At which biaxial strain in the (0001) plane does the strain normal to the plane of Al2Ga3In3As8 (P3m1) reach -0.59 %, within 0.10 %? I answer this question with PBE calculations in GPAW. The settings at which I am able to carry out runs are -2.4, -1.2, +1.2 and +2.4 %.

My first run is at -2.4 %. The result is 1.12 %.

My result is too high at this point. Since a crystal that is stretched in a plane usually gets thinner across it, the next setting should be -1.2 %. It gives 0.54 %.

Fitting a straight line through the two latest runs, I estimate +1.1 %. At +1.2 %, the closest setting available, the value is -0.54 %.

That meets the tolerance, and the search is complete.